For SnO2 (rutile), the strain along [001] under uniaxial stress was sought at which the transverse strain equalled −0.342 % to within 0.040 %. The transverse strain was calculated with PBEsol using VASP 6.6.1. Runs were possible only at the following settings: -1, -0.5, +0.5 and +1 %.

Starting at −0.5 %, the calculation gave a value of 0.183 %. The current value was too high, and because a crystal that is stretched in one direction usually shrinks across it, the search turned to the side this implied. At +0.5 % the result was −0.182 %.

A linear estimate put the target at approximately +0.94 %. The closest setting that could be used was +1 %, where the result was −0.364 %. This value satisfied the tolerance set for the target, and the search finished after three runs in total.

The runs were made in the order shown in the table below.

<table>
<tr><th>strain (%)</th><th>transverse strain (%)</th></tr>
<tr><td>−0.5</td><td>0.183</td></tr>
<tr><td>0.5</td><td>−0.182</td></tr>
<tr><td>1</td><td>−0.364</td></tr>
</table>